Screening crystals of space group P2_1/c for a set band gap

Among 11 crystals of space group P2_1/c, we are looking for one whose band gap is 5.78 eV, to within 0.20 eV. Each candidate is calculated in turn with HSE06@PBE in GPAW 26.7.0. The atomic positions and cell shapes were relaxed in advance, using PBEsol.

The mean atomic mass of the candidates is already available and is listed here.

```
candidate,mean atomic mass (u)
K2SnCl6,46
Na2Zn2S3,39
La2ZrPbO6,67
Na2Be2O3,16
HfSnO4,60
Sr2ZnWO6,52
CaMgO4,21
SiP2O7,20
CaLa2ZrO6,51
IrAs2,114
GeTe2O6,47
```

Earlier results show that, for crystals of space group P2_1/c, the band gap is mostly smaller where the mean atomic mass is higher. This is the rule we use to pick candidates.

First up is K2SnCl6. Its band gap is 4.25 eV. We are too low, which points to a crystal with a lower mean atomic mass. With 21 u, CaMgO4 fits, and it gives 5.78 eV. That makes this crystal the one we wanted, and the search is done.